# A search among films with (100) faces for a chosen ionisation energy

We looked for a crystal with an ionisation energy of 6.116 eV, within 0.100 eV, among 14 films with (100) faces. Each candidate was calculated in turn with r2SCAN in VASP 6.6.1. The mean nearest-neighbour distance of each candidate was known from earlier calculations and is listed in the following table.

```
candidate        crystal structure    film  mean nearest-neighbour distance (Å)
Al3Ga2Sb5(100)                Imm2   8.7 Å                                 2.65
Zn2AgBO4(100)                I-42m   9.5 Å                                 1.70
AlIn2SbAs2(100)               Imm2   4.3 Å                                 2.54
K5Br2Cl3(100)                 C2/m   6.6 Å                                 2.98
CsCSN(100)                    Pnma   4.0 Å                                 1.77
CdCu2GeSe4(100)              I-42m   5.7 Å                                 2.34
Ga2In3P5(100)                   C2   4.5 Å                                 2.38
HfO2(100)                     C2/m  12.6 Å                                 1.97
Cd2TeSe(100)                P4/nmm   8.3 Å                                 2.64
SnSiO4(100)                 Pmn2_1   4.4 Å                                 1.73
Sr2TiSnO6(100)              P4/mbm   5.7 Å                                 2.02
Na2TeO3(100)                  Pma2  21.2 Å                                 2.03
CaSO4(100)                    Cmcm   3.5 Å                                 1.62
TiGeO4(100)                  I-4m2   7.4 Å                                 1.83
```

Among films with (100) faces, a larger mean nearest-neighbour distance had mostly gone with a lower ionisation energy in earlier results. The choice of candidates followed this trend.

For K5Br2Cl3(100), the first candidate, the ionisation energy was 5.541 eV. Since the result was too low, the search moved to Al3Ga2Sb5(100), a crystal with a smaller mean nearest-neighbour distance of 2.65 Å. Its value was 4.964 eV. Against expectation, the result for Al3Ga2Sb5(100) lay further from the target, showing that the mean nearest-neighbour distance was not all that counted. Further candidates followed. As the value was below the target, Na2TeO3(100) was calculated next, having a smaller mean nearest-neighbour distance, 2.03 Å. It gave 4.202 eV. The result for Na2TeO3(100) moved away from the target, against the rule of thumb, so the mean nearest-neighbour distance was not all that counted. The search went on. As the value was below the target, CaSO4(100) was calculated next, having a smaller mean nearest-neighbour distance, 1.62 Å. It gave 7.480 eV. A straight line through the last two results put the target at a mean nearest-neighbour distance of about 1.79 Å. Of the candidates left, CsCSN(100) came nearest, at 1.77 Å, and it gave 6.073 eV. The crystal examined last was accordingly the one being looked for.